At which pressure does the c-axis phonon-limited resistivity at 300 K of NbN (NiAs type) reach 12.52 μΩ cm, within 0.10 μΩ cm? We answer this with a series of PBEsol calculations in the unnamed plane-wave code. Because the runs could be performed only at 0, 4, 8 and 12 GPa, the search for the wanted value is restricted to these settings.

We begin at 0 GPa, which yields 12.93 μΩ cm. With the first run at a limit of the range and its value too high, the search could move in one direction only. It turned next to 8 GPa, and the result was 11.68 μΩ cm. Drawing a straight line through the last two results places the target near 2.6 GPa. The run at 4 GPa, the nearest possible setting, gives 12.24 μΩ cm. Neither 0 GPa nor 4 GPa meets the target within the tolerance, even though these neighbouring settings give results on either side of 12.52 μΩ cm. The smaller deviation belongs to 4 GPa, which gives 12.24 μΩ cm, while a straight line between the two results reaches the target near 2.4 GPa.

All of these runs are collected in the following table in the order in which they were carried out.

| pressure (GPa) | c-axis phonon-limited resistivity at 300 K (μΩ cm) |
|---|---|
| 0 | 12.93 |
| 8 | 11.68 |
| 4 | 12.24 |